The task is to find, among 10 films that contain bismuth, one whose ionisation energy equals 2.3 eV within 0.2 eV. Calculations with WC in GPAW 26.7.0 are done one candidate at a time. The crystal structures had been relaxed beforehand with PBE. For each candidate, the band gap has already been calculated. We collect these values here.

```json
[
  {"candidate": "KBiS2(11-20)", "crystal structure": "R-3m", "film": "6.2 Å", "band gap (eV)": 0.9},
  {"candidate": "InBBiAs(11-20)", "crystal structure": "R3m", "film": "4.1 Å", "band gap (eV)": 0.8},
  {"candidate": "BiS2(001)", "crystal structure": "C2/m", "film": "22.0 Å", "band gap (eV)": 1.1},
  {"candidate": "BiSbTe2Se(010)", "crystal structure": "Cm", "film": "8.5 Å", "band gap (eV)": 0.9},
  {"candidate": "CsRb2Bi(0001)", "crystal structure": "–", "film": "12 Å, Cs at the surface", "band gap (eV)": 0.1},
  {"candidate": "GaInBiAs(11-20)", "crystal structure": "R3m", "film": "8.9 Å", "band gap (eV)": 0.5},
  {"candidate": "AlInBiSb(11-20)", "crystal structure": "R3m", "film": "9.2 Å", "band gap (eV)": 0.6},
  {"candidate": "BiF3(100)", "crystal structure": "Pnma", "film": "9.8 Å", "band gap (eV)": 4.3},
  {"candidate": "ZnBi2O6(001)", "crystal structure": "P4_2/mnm", "film": "5.0 Å", "band gap (eV)": 0.4},
  {"candidate": "Rb2KBi(0001)", "crystal structure": "–", "film": "12 Å, K at the surface", "band gap (eV)": 0.2}
]
```

For films that contain bismuth, earlier results indicate that the band gap and the ionisation energy tend to rise together. This informs which candidate to try.

The starting candidate is GaInBiAs(11-20). The value obtained is 4.5 eV.

Too high. We move to a smaller band gap and select CsRb2Bi(0001), with 0.1 eV. There the value is 1.9 eV.

A linear estimate from the last two results points to a band gap near 0.2 eV. The closest candidate left is Rb2KBi(0001), with 0.2 eV. Its value is 2.4 eV.

With this result the target is met. The search ends here.